The question is which of 10 crystals that contain magnesium has a Debye temperature of 652.6 K, within 20.0 K. I calculate the Debye temperature with AM05 in SIESTA, one candidate at a time.

The candidates and their volumes per atom, taken from earlier calculations, are listed below.

| candidate | structure | volume per atom (Å³) |
|---|---|---|
| MgZnO2 | P3m1 | 12.04 |
| MgCd2Te3 | P6_3mc | 34.95 |
| MgSnN2 | R3m | 14.47 |
| MgZnIn4O8 | F-43m | 13.07 |
| Mg2Sn | antifluorite | 25.88 |
| CsMg4As2P | P4/mmm | 26.37 |
| MgO | rock salt | 9.58 |
| Mg2GaAgTe4 | I-42m | 32.19 |
| NaMgSb | P4/nmm | 27.39 |
| Mg2TiSiO6 | Cm | 10.99 |

Earlier results for crystals that contain magnesium show that those with a larger volume per atom mostly have a lower Debye temperature. This relation guides the choice among the candidates.

For Mg2Sn, the first candidate, I get 320.7 K.

Since the result is below the target, I picked a crystal with a smaller volume per atom: MgZnIn4O8, at 13.07 Å³. It gives 430.3 K.

The value lies below the target, which points to a smaller volume per atom. The next candidate is MgO, with 9.58 Å³, and it yields 920.0 K.

From the last two runs, a straight line reaches the target at a volume per atom of about 11.49 Å³. I took Mg2TiSiO6 (10.99 Å³), the nearest one left, and got 639.2 K.

This is the crystal I was looking for, so the search ends here.